# Finding a set maximum zone-centre phonon frequency without LO shift among crystals that contain mercury

Task: among 13 crystals that contain mercury, find one with a maximum zone-centre phonon frequency without LO shift of 228 cm⁻¹, within 20 cm⁻¹. Method: PBE+D3(BJ). Program: Quantum ESPRESSO. One candidate per run. For each candidate, earlier calculations provide the mean nearest-neighbour distance. These values are listed below.

\begin{tabular}{lrr}
\hline
candidate & structure & mean nearest-neighbour distance (Å) \\
\hline
HgH4C4N2Cl2 & C2/m & 1.478 \\
HgPbTeSe & P6\_3mc & 2.810 \\
Cs2HgSe & Heusler & 3.703 \\
CdHgI2Br2 & Pmm2 & 2.720 \\
HgS & P3\_221 & 2.400 \\
HgPbSe2 & R3m & 2.718 \\
HgF2 & fluorite & 2.430 \\
CdHgCl4 & C2/m & 2.667 \\
HgI2 & P4\_2/nmc & 2.834 \\
HgO & Pnma & 2.041 \\
Cs2HgTe & Heusler & 3.850 \\
LiHg & CsCl type & 2.809 \\
CdHgBr4 & P-4m2 & 2.649 \\
\hline
\end{tabular}

For crystals that contain mercury, earlier results link mean nearest-neighbour distance and maximum zone-centre phonon frequency without LO shift. A larger mean nearest-neighbour distance mostly comes with a lower maximum zone-centre phonon frequency without LO shift. The choice below follows this.

The first candidate, HgS, gives 327 cm⁻¹.

Too high. So the next candidate has a larger mean nearest-neighbour distance. This is HgF2, at 2.430 Å. Result: 227 cm⁻¹.

This is the crystal we were looking for. No further candidate is needed.